This search looks for the share of N replaced by S that gives AlGa2N3 (Cm) a lattice parameter c of 7.63 Å, within 0.02 Å. Each run is a calculation with SevenNet-0 in SevenNet. Runs were possible at a fixed set of values, namely 0, 5.56, 8.33 and 16.67 %.

A first run at 16.67 % returns 7.90 Å.
Starting at one end of the range gave a value above the target. The search can now only go in one direction. It continues with 5.56 %. The result there is 7.64 Å.
The value falls within the tolerance. With two runs, the search is complete.